Goal: find the pressure at which the volume per atom of Zr2Sn2SeS7 (P3m1) equals 21.6 Å³ to within 0.1 Å³. Method: PET-OMat-S+D3(BJ) calculations in UPET. Runs can be done at 0, 0.5, 1 and 2 GPa, and at no other setting.

The first run, at 0.5 GPa, gives 22.4 Å³. At this point the result is too high. It is known that pressure lowers the volume per atom. Applying this, the next setting is 2 GPa, and the run gives 21.6 Å³. The value is close enough to the target of 21.6 Å³, so no further run is needed.